## Search over biaxial strain in the (10-10) plane for a target in-plane stress in CdHgTeS (R3m)

At which biaxial strain in the (10-10) plane does the in-plane stress of CdHgTeS (R3m) come to -0.65 GPa, within 0.10 GPa? Calculations with Stillinger-Weber in LAMMPS are used to answer this. Only the settings -1.5, -0.75, +0.75 and +1.5 % were available for the runs.

Starting at +0.75 %, the calculation gives 0.62 GPa.

With the value too high, the choice of the next setting follows from the fact that more stretching needs more tensile stress. It is -1.5 %, with a result of -1.32 GPa.

According to a straight line through the two latest runs, the target should be met near -0.72 %. The nearest setting, -0.75 %, gives -0.66 GPa.

That result lies close enough to -0.65 GPa, so no further run is needed.

Below, the runs are collected in the order in which they were performed.

```
strain (%),in-plane stress (GPa)
0.75,0.62
-1.5,-1.32
-0.75,-0.66
```